Question: at which pressure does the density of ScGaO3 (R32) reach 5.53 g/cm³, within 0.02 g/cm³? Calculations with PBEsol+D3(BJ) in the unnamed code are used to answer it. For this search, runs are limited to 0, 4, 8 and 16 GPa.

The first run, at 8 GPa, gives 5.35 g/cm³. The current value is too low. Since pressure raises the density, the next run moves to 16 GPa, which gives 5.52 g/cm³. This meets the target of 5.53 g/cm³ within the tolerance, and the search is complete after two runs.